Tuning the minimum direct gap of Ca2HN (P-3m1) by shear strain between [11-20] and [1-100]

Calculations (WC, FLEUR) are used to find at which shear strain between [11-20] and [1-100] the minimum direct gap of Ca2HN (P-3m1) equals 1.70 eV, to within 0.01 eV. Prior to these calculations, all structures had been relaxed with PBE. The available settings are limited to 0, +1.5, +3 and +4.5 %.

A first run at 0 % gives 1.78 eV. Since the first run, at the outermost setting, came out too high, the search is confined to the settings on one side of it. The next run, at +3 %, gave 1.62 eV. The last two runs, joined by a straight line, put the target near +1.5 %. At +1.5 %, the nearest available setting, 1.70 eV is obtained. This is within the tolerance, and the search ends.